Finding the share of Hf replaced by Nb at which ZrHfZn2 (P4mm) has the wanted lattice parameter b

We want to find the share of Hf replaced by Nb at which the lattice parameter b of ZrHfZn2 (P4mm) comes to 4.47 Å, to within 0.01 Å, using SevenNet-0 calculations in SevenNet. We can run the calculation at 0, 33.3, 66.7 and 100 %, but not at settings between these values.

Our first calculation was done at 100 %. It gives 4.17 Å. The first run already used the setting at the end of the range, and its value came out too low. Only settings on one side remain, so the next run used 66.7 %, which gave 4.34 Å. Drawing a straight line through the last two results puts the target at roughly 41 %. The next run was therefore at 33.3 %, the nearest available setting, and gives 4.40 Å. The direction was right, but the step was too short. At 0 %, further along, the result is 4.47 Å. This lies close enough to the target value of 4.47 Å, so no further runs are needed.